At which share of Mo replaced by Nb does the mean nearest-neighbour distance of Mo2SeS3 (single layer) reach 2.4644 Å, within 0.0030 Å? PBE calculations in CP2K 2026.2 are used to find out. Runs are available only at 0, 25, 50, 75 and 100 %.

At 25 %, the starting point, the result is 2.4522 Å.

This is too low, and one run does not show which way to go, so a second run is made at 50 %. It gives 2.4645 Å. This is within the tolerance, and the search ends.